The search is for a crystal among 12 crystals of space group I-4 whose minimum optical phonon frequency is 184 cm⁻¹ within 4 cm⁻¹. Calculations with PBE in VASP 6.6.1 are done for one candidate at a time. Values of bulk modulus known from earlier calculations are listed below for each candidate:

```
candidate   bulk modulus (GPa)
Ga2CdTe4                  25.2
AuPS4                     23.2
ScAsO4                    13.3
AlGaAg2Se4                51.6
Ga2CdSe4                  31.7
ZnHgSiSe4                 31.4
Mg4NbAlO8                 97.5
BeCdSi2P4                 83.2
Ga2CdS4                   37.4
ZnIn2Se4                  28.7
Al4GaP5                   81.5
ScAl2InN4                159.0
```

The choice was guided by a trend seen in earlier results for crystals of space group I-4: a higher bulk modulus mostly comes with a higher minimum optical phonon frequency.

The search begins with Ga2CdS4. Its minimum optical phonon frequency comes out as 79 cm⁻¹. This is too low, so a crystal with a higher bulk modulus is taken next: Mg4NbAlO8, with a bulk modulus of 97.5 GPa. It gives 114 cm⁻¹. The value is too low. A candidate with a higher bulk modulus, ScAl2InN4 at 159.0 GPa, was calculated next and yields 185 cm⁻¹. This is therefore the crystal that was being looked for, with the target of 184 cm⁻¹ met within tolerance.